The question is which of 11 films with (11-20) faces that contain oxygen has an electron affinity of 2.72 eV, within 0.08 eV. The electron affinity is calculated one candidate at a time with PBE0@PBE in GPAW 26.7.0. Structural relaxation was done separately, using PBEsol. For each candidate, the band gap is already available from earlier calculations. These values are collected in the following table.

```
candidate,crystal structure,film,band gap (eV)
Al2O3(11-20),R-3,7.2 Å,6.107
LaAlO3(11-20),R-3c,10.7 Å,6.236
Li2TaNbO6(11-20),R-3,5.2 Å,6.056
LiInO2(11-20),R-3m,7.9 Å,3.717
KBrO3(11-20),–,"12 Å, O at the surface",6.299
NaTaO3(11-20),R3c,8.2 Å,5.405
MgZnO2(11-20),P3m1,4.9 Å,4.758
LiBiO3(11-20),R-3c,10.8 Å,1.948
MgGeO3(11-20),R-3,9.9 Å,5.132
LaYO3(11-20),P3m1,7.6 Å,4.990
TaAgO3(11-20),R-3c,5.5 Å,4.534
```

Earlier results for films with (11-20) faces that contain oxygen show that those with a larger band gap mostly have a smaller electron affinity. This trend guides the choice of candidates.

The search begins with MgGeO3(11-20), which gives an electron affinity of 3.55 eV.

This is too high. A crystal with a larger band gap is next: Li2TaNbO6(11-20), with 6.056 eV. It gives 2.43 eV.

The value is below the target. The next candidate needs a smaller band gap. NaTaO3(11-20) has 5.405 eV and gives 2.70 eV.

This is the crystal that was looked for. No further candidates need to be checked.